## A target minimum direct gap among crystals of space group P3m1 that contain hydrogen

Which of 9 crystals of space group P3m1 that contain hydrogen reaches a minimum direct gap of 3.362 eV, within 0.100 eV, is settled by calculation. With PBEsol in GPAW, the candidates are treated one at a time. Previous calculations provide the volume per atom for all candidates. They are shown in the table that follows.

```
candidate,volume per atom (Å³)
SrGaGeH,18.8
KAgB2H8,12.7
Ca2PH,23.9
SrAlGeH,18.8
LiAgB2H8,9.5
NaAgB2H8,11.0
BaAlSiH,20.4
CaGaGeH,17.2
SrAlSiH,18.5
```

Earlier results for crystals of space group P3m1 that contain hydrogen show that those with a larger volume per atom mostly have a smaller minimum direct gap. This guides the choice of the next candidate.

For SrGaGeH, the first candidate, the calculation gives a minimum direct gap of 0.422 eV. Too low. Following the rule of thumb, we choose LiAgB2H8, whose volume per atom of 9.5 Å³ is smaller, and find 3.463 eV. A linear estimate from the last two results places the target near a volume per atom of 9.8 Å³. The closest candidate left is NaAgB2H8, with 11.0 Å³. It yields 3.382 eV. Since the result is within the tolerance, the search has found its crystal.